**Search over share of Al replaced by Ga for a target maximum zone-centre vibration frequency of AlP (zinc blende)**

This search looked for the share of Al replaced by Ga that brought the maximum zone-centre vibration frequency of AlP (zinc blende) to 424.41 cm⁻¹, within 1.00 cm⁻¹, using PET-OMat-S calculations in UPET. The settings open to the runs were limited to 0, 25, 50, 75 and 100 %.

The search began at 25 %, which gave 426.39 cm⁻¹. The result lay above the target, and a second point was needed to find the direction. At 0 % the value was 427.35 cm⁻¹. The straight line through the two latest points met the target at about 77 %. At 75 %, the nearest available setting, the result was 417.87 cm⁻¹.

Since the results at 25 % and 75 % were on either side of the target, 50 % was tried next and gave 423.98 cm⁻¹. This met the target within the tolerance. In all, four runs were made. An interpolation between the results placed exactly 424.41 cm⁻¹ at about 45.5 %.